We searched 14 crystals of four elements for one with a minimum direct gap of 1.91 eV, within 0.10 eV, calculating the minimum direct gap of each candidate in turn with optB88-vdW in VASP. The volume per atom of each candidate was already known from earlier calculations and is listed below.

```
candidate	structure	volume per atom (Å³)
NaLiNb2O6	R3	11.721
Sr2ScBiO6	R-3	14.124
NaLaTi2O6	P4/mmm	11.842
AlInCu2Te4	I-4	29.554
Zr2HfTiO8	P-42m	10.966
ScCuSO	Pmm2	14.856
Ca2ScBiO6	R-3	13.463
Li2BeSnS4	I-4	19.831
AlBAsN	Amm2	16.531
Ba2ScBiO6	R-3	14.981
InBAsN	Amm2	19.966
YScInN3	P3m1	12.998
InAgBrCl	Amm2	27.638
AlGaCu2O4	P-3m1	10.709
```

We used a trend seen in earlier results for crystals of four elements: a larger volume per atom mostly went with a smaller minimum direct gap. The calculation for the first candidate, YScInN3, gave 2.08 eV. Since the value was too high, the next candidate had a larger volume per atom. This was Sr2ScBiO6, with a volume per atom of 14.124 Å³, and it gave 1.94 eV. This was the crystal we had been looking for, and the search ended there.